### TiPt3Se8 (C2/m): adjusting biaxial strain in the (100) plane to obtain a required in-plane stress

This brief records a search for the biaxial strain in the (100) plane that brings the in-plane stress of TiPt3Se8 (C2/m) to −2.31 GPa, to within 0.30 GPa, using rev-vdW-DF2 as implemented in VASP 6.6.1. The admissible settings are limited to -2.4, -1.2, +1.2 and +2.4 %.

The run at −1.2 % returns −1.60 GPa.

At this stage the result is too high. It is known that more stretching needs more tensile stress. The search therefore moves to −2.4 %, where the value is −3.12 GPa.

The search ends without a suitable setting. Settings −2.4 % and −1.2 % are adjacent and bracket the target of −2.31 GPa, but both results fall outside the tolerance. Of the two, −1.2 % comes closest, at −1.60 GPa. A straight line between them would meet the target near −1.8 %.